At which biaxial strain in the (001) plane does the mean nearest-neighbour distance of SmMn2Si2 (I4/mmm) reach 2.4549 Å, within 0.0010 Å? Calculations with PBEsol in the unnamed code are used to find it. Only the settings -3, -2, -1 and 0 % are available for runs.

A first calculation at 0 % yields 2.4792 Å. Stretching a crystal usually moves its atoms apart. With the value too high, −2 % is the next setting, and it yields 2.4639 Å. A straight line through the last two runs reaches the target at about −3.2 %. The nearest available setting is −3 %, which gives 2.4552 Å. With 2.4552 Å at −3 %, the target is met after three runs.